Which of 11 crystals that contain niobium has a mean nearest-neighbour distance of 1.96 Å, within 0.02 Å? The mean nearest-neighbour distance is calculated for one candidate at a time with PBEsol in VASP. Known beforehand is the mean atomic mass of every candidate:

| candidate | mean atomic mass (u) |
|---|---|
| Ta3NbSi4 (Pmmm) | 94 |
| Nb2PNO (P2/m) | 49 |
| HfNb2N3 (I4/mmm) | 68 |
| TiNb2Co7Mo3 (R3m) | 72 |
| TiNbWMoO8 (Pm) | 46 |
| ZrNbNi2Si4 (Pmmm) | 52 |
| TiTaNbN3 (I4mm) | 61 |
| LaScNb2O8 (Cm) | 41 |
| HfTa2NbC4 (P2/m) | 85 |
| TaNbSbAs2P (Cm) | 96 |
| NbAg3Se4 (P-43m) | 92 |

The candidates are crystals that contain niobium. In earlier results for such crystals, a higher mean atomic mass mostly went with a larger mean nearest-neighbour distance. This rule guides the search.

The first calculation, for ZrNbNi2Si4, gives 2.58 Å. The value is too high. So the next pick is LaScNb2O8, whose mean atomic mass is lower, at 41 u. It gives 1.97 Å. This crystal meets the target of 1.96 Å. The search stops here.